Using r2SCAN in the unnamed plane-wave code, I searched for the share of Zr replaced by Ti at which ZrO2 (P4_2/nmc) has a volume per atom of 11.033 Å³, to within 0.070 Å³. The available runs cover 0, 25, 50, 75 and 100 % and nothing in between.

The run at 75 % comes out at 10.266 Å³. Since the result is too low and one point gives no direction, I add a run at 50 %. It gives 10.755 Å³. From a straight line through the last two runs I expect the target near 36 %, so I go to 25 %, the closest available. The result is 11.080 Å³. That is within the tolerance, so I ended the search here after three runs.

I list the runs below in the same order as I carried them out.

\begin{tabular}{lr}
\hline
share replaced (\%) & volume per atom (Å³) \\
\hline
75 & 10.266 \\
50 & 10.755 \\
25 & 11.080 \\
\hline
\end{tabular}